Search over share of K replaced by Na for the volume per atom of K2Te (antifluorite)

At which share of K replaced by Na does K2Te (antifluorite) reach a volume per atom of 34.94 Å³, within 0.70 Å³? Runs with PBE in VASP 6.6.1 answer this. The grid of settings is fixed at 0, 25, 50, 75 and 100 %, so every run has to use one of these.

First run at 50 % gives 39.96 Å³. Above target. One run does not show which way to go, so 75 % is tried next: 36.31 Å³. Continuing past the last setting, 100 % gives 32.75 Å³. The search ends without a match. The target of 34.94 Å³ falls between the results for 75 % and 100 %, two neighbouring settings, and both miss the tolerance. 75 % comes closest, with 36.31 Å³. Linear interpolation puts the target near 85 %.